Candidates: 10 crystals of three elements. Target band gap 0.569 eV ± 0.070 eV. One calculation per candidate, HSE06+D3(BJ), VASP. Structures relaxed beforehand with r2SCAN+D3(BJ).

Listed below: candidates and mean atomic mass (known beforehand).

```
candidate,mean atomic mass (u)
Bi2TeSe2 (Cm),140.70
H2Se6C7 (P-1),37.33
TiPtTe4 (P2/m),125.56
VSn3Se8 (P-3m1),86.57
AlIn7Se8 (Cm),91.41
PtSeS (P3m1),102.04
HfTaSe4 (P-3m1),112.55
WSeS (Cm),98.29
AlInSe2 (Cm),74.94
PTeI (P3m1),95.16
```

Among crystals of three elements, those with a higher mean atomic mass have mostly had a smaller band gap in earlier results, so the search uses mean atomic mass as a guide.

Start with WSeS: 1.556 eV. Too high, so the search moves to a higher mean atomic mass. Bi2TeSe2, with 140.70 u, gives 0.602 eV. This is the crystal sought. Search closed.